The question: which of 15 crystals of the Cu3Au type has a maximum zone-centre phonon frequency without LO shift of 171.8 cm⁻¹, within 7.0 cm⁻¹? The maximum zone-centre phonon frequency without LO shift is calculated with SevenNet-0 in SevenNet, for one candidate at a time. We start from the mean atomic mass, which is known for all candidates:

| candidate | mean atomic mass (u) |
|---|---|
| TaRu3 | 121.0 |
| LuMg3 | 62.0 |
| CaPb3 | 165.4 |
| Al3Mo | 44.2 |
| NiPt3 | 161.0 |
| CrPt3 | 159.3 |
| TiIr3 | 156.1 |
| Fe3Pt | 90.7 |
| Ni3Si | 51.0 |
| MnNi3 | 57.8 |
| VRh3 | 89.9 |
| CrAu3 | 160.7 |
| VZn3 | 61.8 |
| TaRh3 | 122.4 |
| AlPt3 | 153.1 |

Earlier results for crystals of the Cu3Au type show a pattern. Those with a higher mean atomic mass mostly have a lower maximum zone-centre phonon frequency without LO shift. This guides our choice. First up is Al3Mo, with a result of 198.7 cm⁻¹. Too high. The next candidate should have a higher mean atomic mass. We take LuMg3 (62.0 u), which gives 172.0 cm⁻¹. The search ends here. This crystal is the one.